**Setting the mean nearest-neighbour distance of Nb2Pb2O7 (Fd-3m) through control of biaxial strain in the (001) plane**

For Nb2Pb2O7 (Fd-3m), the biaxial strain in the (001) plane is sought at which the mean nearest-neighbour distance comes to 2.0977 Å, with a tolerance of 0.0009 Å. Each run uses PBE as implemented in VASP 6.6.1. The available runs are restricted to the settings -2.4, -1.6, -0.8 and 0 %.

Starting at 0 %, the calculation returns 2.1038 Å. The last value was too high. Because stretching a crystal usually moves its atoms apart, the search continued at -0.8 %, where the value is 2.0973 Å. The result agrees with the target of 2.0977 Å within the tolerance, so no further run is needed. From interpolation between the runs, exactly 2.0977 Å corresponds to a setting of about -0.751 %.